Calculations with PBE in GPAW 26.7.0 show at which pressure the lattice parameter a of Co3RuSi8 (C2/m) comes to 12.7492 Å, within 0.0200 Å. The available settings are 0, 5, 10 and 20 GPa. No others can be used.

First, a run at 0 GPa. It gives 12.7958 Å. A value that is too high calls for a change of setting. Since pressure usually shortens the lattice parameters, the change went toward 5 GPa. This gave 12.6742 Å. Between the neighbouring settings 0 GPa and 5 GPa, the result passes the target of 12.7492 Å. Neither result is within the tolerance. The closest value is 12.7958 Å, from 0 GPa. A straight line between the two points meets the target at about 1.9 GPa.